A crystal with a given effective hole mass among sheets that contain tungsten

Goal: an effective hole mass of 0.6 mₑ ± 0.1 mₑ among 8 sheets that contain tungsten. Candidates are calculated one by one (PBE+D3(BJ), the unnamed code).

The table lists the minimum direct gap of every candidate, as known from earlier calculations.

```
candidate          form  minimum direct gap (eV)
WS2            4 layers                      1.7
Cu2WP2Cl2  single layer                      0.8
W2SeS3         3 layers                      0.9
WMoSe2S2       5 layers                      1.2
WMoSe3S        2 layers                      1.2
WMoSe4         4 layers                      1.2
W4S3O5         2 layers                      1.3
W2MoSeS5       2 layers                      1.6
```

Guide: for sheets that contain tungsten, earlier results show a smaller effective hole mass mostly where the minimum direct gap is larger.

The first run, for WMoSe2S2, gives 0.8 mₑ.

The result is too high. W4S3O5, with the larger minimum direct gap of 1.3 eV, follows and gives 0.8 mₑ.

To come down, the search turns to a larger minimum direct gap: W2MoSeS5 (minimum direct gap 1.6 eV) yields 0.9 mₑ.

The result for W2MoSeS5 moved away from the target, against the rule of thumb, so minimum direct gap is not all that counts. The search continues. To come down, the search turns to a larger minimum direct gap: WS2 (minimum direct gap 1.7 eV) yields 0.6 mₑ.

This is the crystal sought. The search took four runs.